For GaN (zinc blende), we want to find the biaxial strain in the (110) plane at which the density comes to 6.294 g/cm³, within 0.010 g/cm³. We answer this with calculations using PET-MAD-S 1.6 in UPET 0.3.1. Only the following settings are open to us for calculations: -3, -2, -1 and 0 %. Any answer must come from one of these.

The search starts at 0 %, where the result is 6.115 g/cm³. The value so far is too low. We know that stretching a crystal usually lowers its density, so the next setting should lie on the side this points to. We try -1 %, which gives 6.204 g/cm³. If we draw a straight line through the last two results, it meets the target at roughly -2.0 %. We take the closest available setting, -2 %, and get 6.294 g/cm³. This is within the tolerance, so we stop. In total the search needed three runs.

For reference, here are all the runs from this example, listed in the order they were made.

```
strain (%),density (g/cm³)
0,6.115
-1,6.204
-2,6.294
```